This search goes through 12 crystals of four elements to find one with a minimum direct gap of 2.04 eV, within 0.10 eV. The minimum direct gap is calculated for one candidate at a time, using GLLB-SC in GPAW. The crystal structures had been relaxed with PBEsol before these calculations.

Known mean atomic mass of the candidates:

```
candidate,structure,mean atomic mass (u)
SiGeSnN4,Cm,39
Zn3CdHgTe5,Cm,115
ZnCdH2F2,Cmmm,36
Cs2Ge2I3Br3,Cm,103
Sr2Li2TeC,Pmn2_1,55
HfSiGe2O8,Cmmm,40
K2MgHfO4,C2/m,43
MgZnHgTe3,Imm2,112
Mg2Cd4Te3S3,P3m1,81
Zr2SiGe3N8,Cm,39
CdHgSnS4,I-4,80
Sr2HfTiO6,P4/mmm,50
```

To choose among the candidates, we lean on earlier results for crystals of four elements. In those, a higher mean atomic mass mostly came with a smaller minimum direct gap. First up is SiGeSnN4, with a minimum direct gap of 2.37 eV. That is too high. The next candidate, K2MgHfO4, has a higher mean atomic mass (43 u) and gives 7.06 eV. K2MgHfO4 does not follow the rule of thumb: its result moved away from the target. So the mean atomic mass is not everything, and we continue. To bring the value down, we choose a crystal with a higher mean atomic mass, namely MgZnHgTe3 (112 u). The result is 1.46 eV. From the last two results, a straight line suggests a mean atomic mass of about 105 u. Among the remaining crystals, Cs2Ge2I3Br3 with 103 u is closest. It gives 0.92 eV. The result for Cs2Ge2I3Br3 went the wrong way, so the mean atomic mass alone does not decide it. We continue with the search. To bring the value up, we choose a crystal with a lower mean atomic mass, namely CdHgSnS4 (80 u). The result is 2.09 eV. The result falls inside the tolerance, so this crystal is the one we were after.